The question addressed here is what pressure gives LiAl (Fd-3m) a change in volume per atom of -22.83 %, allowing a deviation of 0.80 %. It is answered by calculations with PET-MAD-S 1.6 in UPET. The setting may take the values 5, 10, 15 and 20 GPa and no others.

A first calculation at 5 GPa gives a value of -9.00 %. The value from the first run, taken at an end of the range, was too high. Since the search cannot go further in that direction, it proceeds to 15 GPa, where the value is -20.40 %.

The last step went in the right direction but not far enough, so the next run is at 20 GPa, which gives -24.30 %. The target of -22.83 % lies between the results for 15 GPa and 20 GPa, which are neighbouring settings, but neither result falls within the tolerance. The closer of the two is 20 GPa, with -24.30 %. Linear interpolation between the two results places the target at about 18.1 GPa.

The runs described above are listed below in the order in which they were carried out.

```
pressure (GPa)	change in volume (%)
5	-9.00
15	-20.40
20	-24.30
```